Setting the volume per atom of ZrHfSi2O8 (I-4m2) by adjusting the biaxial strain in the (001) plane

The aim is to find the biaxial strain in the (001) plane giving ZrHfSi2O8 (I-4m2) a volume per atom of 10.28 Å³, accurate to 0.04 Å³. Each run is an LDA calculation in the unnamed plane-wave code. Any answer must be taken from the settings that can actually be run, which are -3, -1.5, 0, +1.5 and +3 %.

We start at 0 %, which gives 10.57 Å³. So far the result is too high, and we know that stretching a crystal usually gives it more volume. That points to −3 % as the next setting. It gives 10.17 Å³. A straight line through the last two runs reaches the target at about −2.2 %. The nearest available setting is −1.5 %, which gives 10.36 Å³. The search ends without a match. −3 % and −1.5 % are adjacent settings whose results bracket 10.28 Å³, yet both fall outside the tolerance. −1.5 % comes closest, giving 10.36 Å³. Interpolating linearly between them puts the target at roughly −2.1 %.